The aim is to find the share of P replaced by N at which the lattice parameter c of Al3Ga2InP6 (Cm) reaches 6.56 Å, to within 0.06 Å. This is answered with PET-MAD-S 1.6 calculations in UPET. Runs may be carried out at 0, 16.7, 66.7, 83.3 and 100 %, and at no other settings.

The search begins at 100 %, where the value is 5.54 Å. The first run was made at one end of the range of settings, and its value came out too low. Only settings on one side of it therefore remain, so 83.3 % was run next, giving 5.77 Å. On a linear estimate from the two most recent runs, the target lies near 26 %. A run at 16.7 %, the nearest available setting, gives 6.60 Å. This falls within tolerance, so the search is complete after three runs.